We now ask at which strain along [0001] under uniaxial stress the mean nearest-neighbour distance of ScGa2InN4 (P3m1) reaches 1.9999 Å, to within 0.0004 Å, and we answer this with calculations using PBEsol in the unnamed code. In answering this, we are restricted to the settings at which a run can be made, namely -1, -0.5, 0, +0.5 and +1 %.

The search opens with a run at 0 %, which gives 1.9990 Å. We know that stretching a crystal usually moves its atoms apart. With the current value too low, this points us toward +0.5 %, and the run there gives 2.0012 Å. No available setting meets the target of 1.9999 Å. It lies between the results for 0 % and +0.5 %, which are neighbours, but both miss the tolerance. Of these, 0 % comes closest with 1.9990 Å, and linear interpolation places the target at about +0.20 %.